This section determines, by LDA calculations in VASP 6.6.1, the pressure for which the band gap of LiYS2O8 (Amm2) is 5.219 eV, within 0.020 eV. Runs are restricted to the settings 0, 5, 10 and 15 GPa.

The initial run is made at 0 GPa and gives 4.936 eV. The value from the first run was too low, and that run already used an extreme setting. So the search can only go one way. 10 GPa comes next and gives 5.214 eV. This satisfies the tolerance. In total the search comprised two runs.